To locate the strain along [11-20] under uniaxial stress at which BN (P6_3/mmc) attains a density of 2.39 g/cm³ within 0.01 g/cm³, we performed LDA calculations in SIESTA 5.4.2 at several settings. The setup permits computations at -2, -1, 0, +1 and +2 %, and no further settings are included in the series.

The search opens with a run at 0 %, which gives 2.37 g/cm³.

As the current result is too low and stretching a crystal usually lowers its density, the search continues on the side this indicates, with -1 %. That run gives 2.39 g/cm³.

The target of 2.39 g/cm³ is thus met within the tolerance, which concludes the search.